Screening crystals of three elements for a target heat capacity at 300 K

Among 12 crystals of three elements, one with a heat capacity at 300 K of 24.2 J/(K·mol of atoms) to within 0.3 J/(K·mol of atoms) is sought. Candidates are calculated one after another, using PBEsol in VASP.

Values of mean nearest-neighbour distance for the candidates, as obtained in earlier calculations, are collected below.

```json
[
  {"candidate": "Al4NiOs3", "structure": "Im-3m", "mean nearest-neighbour distance (Å)": 2.573},
  {"candidate": "Y4Se3S", "structure": "Pm-3m", "mean nearest-neighbour distance (Å)": 2.818},
  {"candidate": "ZrCoBi", "structure": "half-Heusler", "mean nearest-neighbour distance (Å)": 2.659},
  {"candidate": "AlInP2", "structure": "P-4m2", "mean nearest-neighbour distance (Å)": 2.420},
  {"candidate": "Y3ScB8", "structure": "P6/mmm", "mean nearest-neighbour distance (Å)": 2.113},
  {"candidate": "AlB2N3", "structure": "Cmc2_1", "mean nearest-neighbour distance (Å)": 1.629},
  {"candidate": "Hf4CN3", "structure": "Pm-3m", "mean nearest-neighbour distance (Å)": 2.259},
  {"candidate": "YSc3B8", "structure": "P6/mmm", "mean nearest-neighbour distance (Å)": 2.045},
  {"candidate": "MgAgSb", "structure": "half-Heusler", "mean nearest-neighbour distance (Å)": 2.802},
  {"candidate": "CaCd3O4", "structure": "Pm-3m", "mean nearest-neighbour distance (Å)": 2.360},
  {"candidate": "RuOs3Si4", "structure": "Im-3m", "mean nearest-neighbour distance (Å)": 2.539},
  {"candidate": "ScCuSn", "structure": "half-Heusler", "mean nearest-neighbour distance (Å)": 2.663}
]
```

Within crystals of three elements, earlier results associate a larger mean nearest-neighbour distance mostly with a higher heat capacity at 300 K, which guides the choice.

The search begins with Hf4CN3, which gives 19.7 J/(K·mol of atoms).

Since the value falls short of the target, the search moves to a larger mean nearest-neighbour distance and takes ZrCoBi (2.659 Å). Its result is 23.8 J/(K·mol of atoms).

From the last two results, a linear estimate locates the target at a mean nearest-neighbour distance of about 2.698 Å. ScCuSn, at 2.663 Å, is the closest candidate left and gives 24.0 J/(K·mol of atoms).

The value is within the tolerance of the target, so this is the crystal that was looked for, and three runs were needed.